Target: a density of 4.9 g/cm³ for ZnTe (zinc blende), within 0.1 g/cm³. Calculations with PBE in Quantum ESPRESSO search over share of Te replaced by S. Runs can be made at 0, 25, 50, 75 and 100 % and at no other settings.

A first calculation at 25 % yields 5.2 g/cm³.

That is too high, and one run does not show which way to go. A second run at 0 % gives 5.4 g/cm³.

That step went the wrong way. Crossing to the other side, at 50 %, gives 4.9 g/cm³.

The result lies within tolerance, and the search is complete after three runs.